At which strain along [111] under uniaxial stress does the density of PbTe (rock salt) reach 7.87 g/cm³, within 0.01 g/cm³? We answer this with a series of r2SCAN calculations in the unnamed plane-wave code. Because the runs could be performed only at 0, +1.2, +2.4 and +3.6 %, the search for the wanted value is restricted to these settings.

At 0 %, the initial run gives 7.97 g/cm³. The value so far was too high. Because stretching a crystal usually lowers its density, the next run used +2.4 %, which gave 7.91 g/cm³.

The straight line through the two latest points crosses the target at about +4.0 %, and the nearest available setting, +3.6 %, yields 7.87 g/cm³. This meets the target of 7.87 g/cm³ within the tolerance, and the search stops.

Taken together, the runs form the sequence shown in the table below, from first to last.

| strain (%) | density (g/cm³) |
|---|---|
| 0 | 7.97 |
| 2.4 | 7.91 |
| 3.6 | 7.87 |